Target: a change in volume per atom of 1.570 %, within 0.090 %. Candidates: 11 point defects in crystals that contain antimony. Method: GFN1-xTB in tblite, one candidate per run. Earlier calculations give the distance to the site's neighbours of each candidate:

```
candidate	crystal structure	defect	mean distance to neighbours (Å)
Al2Ga3SbAs4	R3m	Pb-doped, cell of 30 atoms	2.80
Ga5SbAs2P2	R3m	Hg-doped, cell of 30 atoms	2.70
In6SbAs5	P3m1	S-doped, cell of 36 atoms	2.61
Ga4SbAsP2	P3m1	Se-doped, cell of 32 atoms	2.59
Ga6SbAs5	P31m	Cd-doped, cell of 36 atoms	2.70
Al3Ga4SbAs6	I-4m2	8.33% C	2.10
Al3Ga2SbAs4	R3m	Si-doped, cell of 40 atoms	2.39
Al5GaSbAs3P2	Cm	10% Zn	2.65
In6SbAsP4	C222	Pb-doped, cell of 24 atoms	2.72
Al6SbAs2P3	P3m1	25% Si	2.48
Ga4SbAs3	P3m1	In-doped, cell of 32 atoms	2.71
```

For point defects in crystals that contain antimony, earlier results link a larger distance to the site's neighbours to a larger change in volume per atom in most cases. Candidates are chosen with this in mind.

The search starts with Al5GaSbAs3P2 with 10% Zn, which gives 0.359 %.

Below target, so the next candidate is Pb-doped Al2Ga3SbAs4, with a larger distance to the site's neighbours of 2.80 Å. It gives 2.292 %.

By a linear estimate, the target corresponds to a distance to the site's neighbours of about 2.74 Å. Among the remaining crystals, Pb-doped In6SbAsP4 at 2.72 Å is closest. It gives 1.541 %.

With this result inside the tolerance, the crystal is identified and the search is complete after three runs.